# Screening of crystals of space group I4_1/a that contain oxygen for a target electronic permittivity

Among 10 crystals of space group I4_1/a that contain oxygen, a crystal with an electronic permittivity of 3.17 within 0.10 is sought. The electronic permittivity is calculated for one candidate at a time, with PBE in VASP.

The table below lists the band gap of each candidate, taken from earlier calculations.

| candidate | band gap (eV) |
|---|---|
| HfTiO4 | 3.18 |
| ZrHfO4 | 4.28 |
| RbIO4 | 2.46 |
| YVO4 | 2.69 |
| NaIO4 | 1.87 |
| ScTaO4 | 3.75 |
| CaSeO4 | 3.25 |
| KIO4 | 2.34 |
| LuVO4 | 2.46 |
| CaMoO4 | 3.38 |

For crystals of space group I4_1/a that contain oxygen, earlier results indicate that the electronic permittivity is mostly higher where the band gap is larger. Candidates are chosen accordingly.

Calculation of the first candidate, HfTiO4, yields 5.76.

With the result too high, NaIO4 is calculated next, as its band gap of 1.87 eV is smaller. The value obtained is 3.11.

This crystal is therefore the one sought, and the search ends after two runs.